A search over the pressure for a desired mean nearest-neighbour distance in Hf2WSiC4 (P3m1)

For Hf2WSiC4 (P3m1), the pressure is to be found at which the mean nearest-neighbour distance equals 1.985 Å within 0.001 Å. To this end, a series of calculations is performed in GPAW 26.7.0 with r2SCAN. Runs were possible at 0, 2, 4 and 6 GPa only, and the discussion below is confined to these settings.

At 4 GPa, the initial calculation yields a value of 1.990 Å.

At 6 GPa, the calculation gives 1.985 Å. This setting was selected because the preceding value was too high and because pressure usually brings the atoms closer together.

The result agrees with the target of 1.985 Å to within the tolerance, so no further runs are required.